Which of 14 crystals of three elements has a longitudinal speed of sound of 6.00 km/s within 0.10 km/s? To answer this, candidates were calculated one after another using PET-OMat-S as implemented in UPET 0.3.1. The table below lists the candidates together with their mean atomic mass, which is known in advance.

```
candidate         structure  mean atomic mass (u)
ZrGeN2               P4/mmm                 47.97
CrMo3N4                P2/m                 49.48
In8Sb3As5              Pmm2                103.65
Mn2FeGe                Ama2                 59.59
Fe2CoNi                R-3m                 57.33
PdWS4                  Imma                 69.75
FeNi2Pd              P4/mmm                 69.91
LuScOs4              P6_3mc                163.47
HfZnO3                  R-3                 58.37
BaCrO3     cubic perovskite                 47.46
YRu3Sn2              P6/mmm                104.92
Co2Ni4Pt3              C2/m                104.21
CsBiO3     cubic perovskite                 77.98
InNi4Ge3              Im-3m                 70.94
```

For crystals of three elements, earlier calculations indicate that the longitudinal speed of sound is mostly lower where the mean atomic mass is higher. This relation informed the order in which candidates were examined. The first candidate is Mn2FeGe, for which the longitudinal speed of sound comes out at 5.20 km/s. This is too low, so a crystal with a lower mean atomic mass was chosen next: BaCrO3, with a mean atomic mass of 47.46 u. It gives 6.00 km/s. Its value matches the target of 6.00 km/s within the tolerance, so this is the crystal being looked for.